# Finding the biaxial strain in the (001) plane that gives Ba2ZrSnO6 (P4/mmm) a desired minimum direct gap

The question here is at which biaxial strain in the (001) plane the minimum direct gap of Ba2ZrSnO6 (P4/mmm) reaches 2.162 eV, within 0.010 eV. Calculations with PBE in VASP 6.6.1 are used to answer it. Calculations are available only at the following settings: -1.2, 0, +1.2 and +2.4 %.

The first run, at 0 %, gives 2.348 eV.

Since the result is too high and one point says nothing about the trend, we add a run at +2.4 %. It gives 2.158 eV. That is close enough to the target of 2.162 eV, and the search stops.